## Locating the biaxial strain in the (001) plane at which Nb2Pd3Se8 (Pbam) attains a target strain normal to the plane

The aim is to find the biaxial strain in the (001) plane that brings the strain normal to the plane of Nb2Pd3Se8 (Pbam) to 0.27 % with a tolerance of 0.05 %. Calculations are carried out at the PBEsol level in Quantum ESPRESSO 7.5. No settings other than -2, -1, +1 and +2 % were included in the calculations.

The first calculation, at +1 %, gives -0.19 %. The result to date is too low. It is established that a crystal that is stretched in a plane usually gets thinner across it, so the search continues with -1 %, for which a value of 0.24 % is obtained. This value meets the target within the tolerance, and no further calculations are required.